For Ti3VSi4 (Pm) we seek the pressure that brings its volume per atom to 13.4 Å³, allowing a tolerance of 0.1 Å³. The calculations are run with PBE in SIESTA. It should be borne in mind that the computations are limited to 0, 5, 10, 15 and 20 GPa.

At 5 GPa the calculation gives 14.1 Å³. As the current value is too high and pressure lowers the volume per atom, the search moves to 15 GPa. This gives 13.4 Å³. This meets the target of 13.4 Å³ within the tolerance, and the search ends after two runs.